**A crystal with a set formation energy, chosen from crystals that contain niobium**

One candidate at a time, r2SCAN calculations in the unnamed plane-wave code give the formation energy of 13 crystals that contain niobium, with the aim of reaching -1.07 eV/atom within 0.10 eV/atom.

The table below collects the mean nearest-neighbour distance of the candidates, as found in earlier calculations.

| candidate | mean nearest-neighbour distance (Å) |
|---|---|
| Nb2CuRu (I4/mmm) | 2.760 |
| KLiNbSbO6 (R3) | 2.048 |
| Ti2Nb2CN3 (P4mm) | 2.125 |
| NbVN2 (P-6) | 2.124 |
| TaNbAs2O10 (Pm) | 1.797 |
| ZrNbSn2O6 (R3m) | 2.068 |
| Nb2Au3 (I4/mmm) | 2.880 |
| Nb6SiC2O3 (C2) | 2.252 |
| Zr2HfNbN4 (P-6m2) | 2.247 |
| Nb3Ag (P2/m) | 2.699 |
| Li2TaNbO6 (P4/m) | 2.051 |
| Nb2Fe3Mo (R-3m) | 2.528 |
| ZrNbPb2O6 (P4/mmm) | 2.207 |

The search is guided by earlier results for crystals that contain niobium, in which those with a larger mean nearest-neighbour distance mostly also have a higher formation energy.

Nb2Fe3Mo is calculated first. Its formation energy is 0.22 eV/atom.

The result is too high. Turning to a smaller mean nearest-neighbour distance, the next candidate is Ti2Nb2CN3 (2.125 Å), which gives -1.40 eV/atom.

The last two results, joined by a straight line, point to a mean nearest-neighbour distance of about 2.207 Å. Running ZrNbPb2O6 (2.207 Å), the nearest remaining, gives -2.40 eV/atom.

Contrary to the rule of thumb, ZrNbPb2O6 lies further from the target, which shows that the mean nearest-neighbour distance alone does not decide the result. The search goes on. With the value too low, a candidate with a larger mean nearest-neighbour distance follows. Nb6SiC2O3, whose mean nearest-neighbour distance is 2.252 Å, gives -1.03 eV/atom.

The search ends here, as this crystal is the one that was looked for.